### Determination of the strain along [001] under uniaxial stress at which LaAlO3 (I4/mcm) attains a specified band gap

The aim is to find the strain along [001] under uniaxial stress at which LaAlO3 (I4/mcm) has a band gap of 3.575 eV, to within 0.020 eV. Calculations were performed with PBE using VASP 6.6.1. Results exist for the settings -1, 0, +1 and +2 % only. Intermediate settings were not computed.

Starting at +1 %, the value obtained is 3.427 eV. As the result falls short of the target and its dependence is not yet known, a further run is made at 0 %. It gives 3.561 eV. This value lies within the tolerance of the target, and the search stops after two runs.